Calculations with MACE-MPA-0 in MACE serve to determine the pressure at which HfTa2SiC2 (P-3m1) reaches a mean nearest-neighbour distance of 2.2818 Å, within 0.0020 Å. The accessible settings are limited to 0, 2.5, 5 and 10 GPa, and no intermediate values can be run.

The first run, at 0 GPa, gives 2.2985 Å. Because pressure usually brings the atoms closer together, a value that is too high indicates which side to search next. The choice is 2.5 GPa, giving 2.2898 Å. Using a straight line through the last two runs, the estimate is about 4.8 GPa. The nearest setting, 5 GPa, yields 2.2818 Å. Here the result falls within the tolerance, which concludes the search.